Searching crystals that contain zirconium for a wanted longitudinal speed of sound

The question here is which of 8 crystals that contain zirconium reaches a longitudinal speed of sound of 7.05 km/s, give or take 0.10 km/s. We calculated the longitudinal speed of sound one candidate at a time, using SevenNet-l3i5 in SevenNet.

Here is the mean atomic mass of each candidate, which is known before the search starts.

| candidate | mean atomic mass (u) |
|---|---|
| ZrPt3 (Cu3Au type) | 169.12 |
| Ba3Zr2SnO9 (Cmmm) | 57.14 |
| ZrHfTiNbO8 (P2) | 44.87 |
| ZrHf3Si2Ge2 (Pm) | 103.52 |
| ZrO2 (I4_1/amd) | 41.07 |
| ZrHf (R-3m) | 134.86 |
| ZrNi3 (Cu3Au type) | 66.83 |
| Zr3Hf2O10 (C2/m) | 52.71 |

Our choice was guided by earlier results for crystals that contain zirconium, where those with a higher mean atomic mass mostly have a lower longitudinal speed of sound.

For ZrHf, our first candidate, we get a longitudinal speed of sound of 3.69 km/s.

The value is below the target, so we picked ZrO2, which has a lower mean atomic mass (41.07 u). Its result is 6.98 km/s.

This crystal fits the target of 7.05 km/s, and the search ends after two runs.